Screening crystals that contain nickel by elastic constant C33

We search 12 crystals that contain nickel for an elastic constant C33 of 222.8 GPa within 10.0 GPa, calculating each candidate separately with PET-OMat-S in UPET.

The table below shows the volume per atom of each candidate, as found in earlier calculations.

```
candidate     structure  volume per atom (Å³)
CoNiRu2            P3m1                12.530
Ni3Ru              R-3m                11.712
GaNiSn             I4mm                18.052
CaZnNiP2          I-4m2                15.911
Ni2PdRu2Si10        R3m                14.679
Cd2Ni6HgPb3       P-6m2                18.178
GaNiCu             P3m1                12.649
Ti3Ni2Mo         P4/mmm                14.369
NiPtGe3            P3m1                16.817
Co2Ni9Pt          P-3m1                11.273
Fe2Ni9Pt          P-3m1                11.414
Nb2Co3Ni       P6_3/mmc                12.777
```

The search draws on a trend from earlier results: crystals that contain nickel with a larger volume per atom mostly have a lower elastic constant C33.

1. The search begins with CoNiRu2, which gives 411.1 GPa.
2. The result exceeds the target. We pick CaZnNiP2, with a larger volume per atom of 15.911 Å³, and obtain 65.2 GPa.
3. From a straight line through the last two points, the target lies at a volume per atom near 14.371 Å³. The nearest remaining crystal, Ti3Ni2Mo at 14.369 Å³, returns 241.2 GPa.
4. A straight line through the last two results puts the target at a volume per atom of about 14.530 Å³. Among the remaining candidates, Ni2PdRu2Si10 comes nearest (14.679 Å³), and it gives 175.6 GPa.

The results so far and the search rule suggest that the wanted crystal should have a volume per atom between 14.369 Å³ and 14.679 Å³. No untried candidate falls in this range, so the search stops here. Across four runs, the closest value is 241.2 GPa, for Ti3Ni2Mo.